ScIn2N3 (Cc): choice of share of In replaced by Al for a target lattice parameter a

Question: which share of In replaced by Al brings the lattice parameter a of ScIn2N3 (Cc) to 10.029 Å, within 0.040 Å? Method: MACE-MPA-0 in MACE 0.3.16. The choice of setting is limited to 0, 25, 50, 75 and 100 %.

The first calculation is done at 0 %. It gives 10.669 Å. The first run sat at the edge of the available settings. It came out too high. Settings on only one side are left to try. The run with 50 % gives 10.265 Å.

By a straight line through the last two results, the target lies at about 79 %. 75 % is the nearest setting that can be used. It gives 10.026 Å. This is within the tolerance of the target. The search ends.